Tuning the in-plane stress of CrSb2 (Pnn2) by biaxial strain in the (010) plane

At which biaxial strain in the (010) plane does the in-plane stress of CrSb2 (Pnn2) equal -2.6 GPa, within 0.3 GPa? PET-OMat-S calculations in UPET are used to answer this. Runs are available at -3, -1.5, +1.5 and +3 % and at no intermediate or further settings.

At +1.5 %, the first calculation gives 1.5 GPa. So far the result is too high. From physics, more stretching needs more tensile stress. Accordingly, -1.5 % was run next, and it gave -1.6 GPa.

Drawing a straight line through the last two points puts the target near -2.5 %. The run at -3 %, the nearest available setting, gives -2.5 GPa. This is sufficiently close to the target of -2.6 GPa, so the search ends after three runs.